At which pressure does H3C4S2NO (P-1) attain a band gap of 1.05 eV, within a tolerance of 0.03 eV? Calculations with r2SCAN+D3(BJ) in the unnamed plane-wave code are used to answer this. The set of admissible settings is restricted to 0, 2, 4 and 6 GPa.

An initial calculation at 0 GPa yields 1.30 eV. At the extreme setting used first, the computed value is too high. The remaining settings lie on a single side, and 2 GPa is taken next. It gives 1.05 eV. The result matches the target within the tolerance, and the workflow stops after two runs.